Question: at which shear strain between [100] and [001] does the mean nearest-neighbour distance of TaW3Mo2 (Amm2) reach 2.68 Å, within 0.01 Å? Calculations with r2SCAN in VASP 6.6.1 are used to find out. The available settings are 0, +2.25, +4.5 and +6.75 %, and no others can be run.

At 0 % the result is 2.74 Å. With the first run at the end of the range and the result too high, the search can only go one way. +4.5 % comes next and gives 2.68 Å. Close enough to 2.68 Å. Stopped after two runs.